AlGaIn2O6 (Cm): the biaxial strain in the (001) plane required for a prescribed band gap

For AlGaIn2O6 (Cm), we searched for the biaxial strain in the (001) plane yielding a band gap of 3.35 eV within 0.02 eV, with each run calculated at the mBJ level in VASP. All calculations were carried out on structures that had been relaxed beforehand using PBE. Runs can be carried out only at 0, +1, +2 and +3 %, with no intermediate settings.

Starting at 0 %, we obtain 3.51 eV. With the first run placed at one end of the range of settings and its result too high, all remaining candidates lie on a single side. Among them, +2 % comes next, and it gives 3.34 eV. This value is within the tolerance, so the search ends after two runs.